A target ionisation energy of 5.01 eV for Ge2TeSe (single layer), within 0.04 eV, is approached by varying the biaxial strain in its plane, with each run computed using LDA in GPAW. Only the settings 0, +1.5, +3 and +6 % were accessible to the calculations.

At +1.5 %, a value of 4.50 eV is obtained.

The result is too low. Since a single run does not indicate which direction to take, a further calculation at +6 % is made, yielding 5.02 eV.

The target of 5.01 eV is thus met at +6 %, with 5.02 eV, after two runs.

An interpolated setting of about +5.91 % is obtained for a value of exactly 5.01 eV.